Worked example: the biaxial strain in the (001) plane at which LaAs (rock salt) reaches a given mean nearest-neighbour distance

The task is to find the biaxial strain in the (001) plane at which LaAs (rock salt) has a mean nearest-neighbour distance of 2.97 Å, within 0.01 Å. Each trial is a CHGNet 0.3.0 calculation in the chgnet package. The settings at which a run can be made are -3.6, -2.4, -1.2 and 0 %, and none besides.

The opening run is made at 0 %, and it returns 3.07 Å. Our value is too high at this stage. Since stretching a crystal usually moves its atoms apart, the next setting to try is -1.2 %, and it gives 3.03 Å. The last step went the right way but not far enough, so we go further, to -2.4 %. This gives 3.00 Å. From a linear estimate, about -3.6 % should hit the target. The closest available setting is -3.6 %, and its result is 2.96 Å. This lies within the tolerance, so we are finished after four runs.